**Finding the strain along [110] under uniaxial stress that gives a target maximum zone-centre phonon frequency without LO shift for TiAl3 (Cu3Au type)**

The aim is the strain along [110] under uniaxial stress at which TiAl3 (Cu3Au type) has a maximum zone-centre phonon frequency without LO shift of 369.0 cm⁻¹ (tolerance 1.0 cm⁻¹). Runs were done with PBEsol in VASP 6.6.1. There are no runs outside -3, -2, -1 and 0 %, so intermediate settings cannot be checked.

At 0 % the result is 353.2 cm⁻¹. Result of the first run is too low, and it was taken at the outermost setting. The search therefore continues on the only side left, with -2 %, giving 369.4 cm⁻¹. That is close enough to 369.0 cm⁻¹ to be within the tolerance, so no further runs are needed. For exactly 369.0 cm⁻¹, interpolation between the runs gives about -1.95 %.